Which of 11 films that contain carbon has an electron affinity of 3.635 eV, within 0.040 eV? To answer this, the electron affinity was calculated one candidate at a time using PBEsol in GPAW 26.7.0.

The band gap of each candidate is already known from earlier calculations and is listed in the table below.

```
candidate       crystal structure              film  band gap (eV)
In2CS(11-20)                  R3m             5.7 Å          0.434
CO2(0001)                  P3_121             7.7 Å          5.371
CdSiCS(11-20)                P3m1             8.3 Å          0.630
SnC(110)              zinc blende  10.7 Å, H-capped          1.664
GeSnPbC(11-20)                R3m             4.1 Å          0.542
Si2Ge3C(010)                   Cm             7.2 Å          0.159
TaSiC2(10-10)              P6_3mc             5.5 Å          0.190
Si3Ge4C(11-20)               P3m1             3.7 Å          0.624
SiC(110)              zinc blende  20.0 Å, H-capped          1.413
TaSi2C3(11-20)               P3m1             6.3 Å          0.215
Si2GeC(100)                Pmn2_1             9.9 Å          0.350
```

For films that contain carbon, earlier results indicate that a larger band gap usually goes together with a smaller electron affinity. This helped in deciding which candidate to try. Starting with In2CS(11-20), the electron affinity comes out as 4.374 eV. As this is too high, a crystal with a larger band gap was needed, so SnC(110) (band gap of 1.664 eV) came next and gave 2.801 eV. Drawing a straight line through the last two results, the target would be reached at a band gap of about 1.012 eV, so the nearest remaining candidate, CdSiCS(11-20) (0.630 eV), was calculated next and gives 4.052 eV. Since the result is too high, I chose a crystal with a larger band gap next, namely SiC(110) (1.413 eV), and it gives 3.636 eV. As this falls within the allowed deviation from 3.635 eV, this crystal is the one that was sought, and the search stopped here.